This experiment searches 13 crystals that contain nickel for a Debye temperature of 296.54 K, allowing 8.00 K either way. Each candidate is calculated separately with SevenNet-l3i5, using SevenNet.

Earlier calculations give the volume per atom for every candidate, as the following table shows.

```
candidate   structure  volume per atom (Å³)
Co3Ni2Ru        P-3m1                11.449
Al4NiCu        P4/mmm                15.862
CoNiPt4        P4/mmm                13.798
Zn3GaNi3Sb       Amm2                14.095
Cr3NiPb4        P-3m1                23.052
Ni3IrSi4           Pm                12.875
CoNiPd2            Cm                13.362
NiMo             P2/m                13.302
Al5Ni          I4/mcm                15.652
FeCoNi6        P4/mmm                10.916
Sr2NiCuSb2      P-6m2                25.843
Ni3PtAs8          R-3                16.773
Ni3PdSi4           Pm                12.892
```

In earlier results for crystals that contain nickel, those with a larger volume per atom mostly had a lower Debye temperature. This trend is used to decide which candidate to try next.

1. The first candidate is Al5Ni, with a Debye temperature of 397.91 K.
2. Because the last result exceeds the target, Cr3NiPb4 is taken next for its larger volume per atom of 23.052 Å³. Its result is 157.20 K.
3. Since the value is too low, the next crystal should have a smaller volume per atom. The choice is Al4NiCu, at 15.862 Å³, and it yields 423.65 K.
4. The value is too high. We move to a larger volume per atom and take Ni3PtAs8 (16.773 Å³), which gives 294.78 K.

The deviation is within the tolerance. The crystal sought has therefore been found after four runs.